The aim of this part was to find the share of Sn replaced by Ge at which the lattice parameter b of MgSn5O6 (single layer) reached 15.4124 Å, within 0.0400 Å. To answer this, calculations were run with PBEsol in VASP. Calculations could be done only for the settings 0, 20, 60, 80 and 100 %, and no values between or beyond these were available.

At 80 %, the first calculation gave 15.5317 Å. The value was above the target. Since one run could not show the direction, a second run was made at 100 %, which gave 15.4350 Å. As this was close enough to 15.4124 Å, the search was finished.